# Finding the share of Cl replaced by Br that gives NbCl4 (C2/m) the wanted lattice parameter b

For NbCl4 (C2/m), I searched for the share of Cl replaced by Br that gives a lattice parameter b of 7.1003 Å, within 0.0200 Å. The runs used PET-MAD-S 1.6+D3(BJ) in UPET. Any run would have to use one of 0, 37.5, 62.5, 87.5 and 100 %.

The first run, at 37.5 %, gives 6.8896 Å.

That is too low. One run doesn't show which way to go, so I made a second one at 87.5 %. It gives 7.1031 Å. That is close enough to the target of 7.1003 Å, and I stopped there.